**Finding the thickness of a film with (10-10) faces that gives CrFe2 (P-3m1) the wanted mean nearest-neighbour distance**

Let's find which thickness of a film with (10-10) faces brings the mean nearest-neighbour distance of CrFe2 (P-3m1) to 2.404 Å, within 0.004 Å. The calculations use PET-OMat-S in UPET. The set of possible runs is limited to 3.4, 6.9, 10.3 and 13.7 Å.

The first run, at 3.4 Å, gives 2.316 Å. So the opening run was at the edge of the range, and it gave too low a value. There is no room to go further out, which means every remaining candidate is on one side. We take 6.9 Å next and get 2.380 Å. Right direction, not far enough. So we continue to 13.7 Å and get 2.403 Å. At 13.7 Å, with 2.403 Å, we're within the tolerance, and we can stop after three runs.